## A crystal with a set band gap, sought among crystals of three elements

Which of 9 crystals of three elements has a band gap of 9.807 eV, within 0.100 eV? Candidates are calculated one after another with ωB97X, run in VASP 6.6.1. Relaxation of the structures was done earlier, with HSE06, a different method. Known in advance for all candidates is the mean atomic mass, given in the following table.

```
candidate  structure  mean atomic mass (u)
CdHgS2           R3m                 94.28
Mg4Se3O        Pm-3m                 43.77
MgSc2O4          R3m                 25.46
Na3PSe4        I-43m                 51.98
Sc2ZnO4          R3m                 31.33
Mg4SeO3        Pm-3m                 28.02
Na3AsSe4       I-43m                 57.47
Sc2CdO4          R3m                 38.05
Na3SbSe4       I-43m                 63.33
```

Among crystals of three elements, a higher mean atomic mass has mostly gone with a smaller band gap in earlier results. The choice is guided by this.

A first calculation, for Mg4SeO3, gives 9.672 eV. Below target, so the next candidate has a lower mean atomic mass: MgSc2O4 at 25.46 u, giving 9.752 eV. This crystal meets the target. The search was completed in two runs.